The task is to locate the biaxial strain in the (0001) plane at which BeSe (wurtzite) reaches an in-plane stress of −7.716 GPa, with a tolerance of 0.700 GPa. Calculations were done with GFN1-xTB in tblite 0.8.0. Only the following settings can be checked: -3, -1.5, +1.5 and +3 %.

A first calculation at +1.5 % returns 3.224 GPa. The value so far is too high. Since more stretching needs more tensile stress, the next run moves to −1.5 %, which gives −3.687 GPa. The next setting comes from a straight line through the last two runs, which hits the target at roughly −3.2 %. Nearest available is −3 %, with −7.882 GPa. With −7.882 GPa at −3 %, the target is reached in three runs.